### Selecting among crystals that contain aluminium by minimum direct gap

The task is to find, among 12 crystals that contain aluminium, a crystal with a minimum direct gap of 1.379 eV. The tolerance is 0.100 eV. The calculations use rSCAN in GPAW, one candidate at a time. The geometries come from an earlier relaxation with PBEsol, a separate method.

Before the search, the mean atomic mass is known for all candidates. Here are the values.

```
candidate,mean atomic mass (u)
Al3InAs4 (P-43m),62
GaAlSb2 (P3m1),85
GaAlN2 (P-4m2),31
Al2GeO4 (spinel),27
AlGa2PN2 (I-4m2),38
GaAlN2 (P4/mmm),31
AlGa2Sb3 (I-4m2),89
Al2GaAsP2 (Imm2),43
AlGa2As3 (I-4m2),65
Al2GaSb3 (P3m1),81
GaAlN2 (R3m),31
ZnAl2Se4 (I-4),62
```

Earlier results for crystals that contain aluminium help here. In them, mean atomic mass and minimum direct gap mostly move in opposite directions. The choice of candidate follows from this. The search begins with Al2GaSb3, which gives 0.892 eV. This is below the target. A lower mean atomic mass should help. AlGa2As3 has a mean atomic mass of 65 u, and its result is 1.394 eV. The value meets the target of 1.379 eV. The search ends with this crystal.